Target: a minimum direct gap of 3.924 eV for ZnS (zinc blende), within 0.030 eV. Setting: thickness of a film with (110) faces. Method: HSE06@PBE in GPAW 26.7.0. We used structures relaxed with PBE. Calculations are available only at 3.9, 7.7, 11.6 and 15.4 Å.

Run one uses 11.6 Å and gives 3.407 eV. The result is too low. To find the direction, we run at 3.9 Å and obtain 3.939 eV. This is within the tolerance of the target, so the search stops.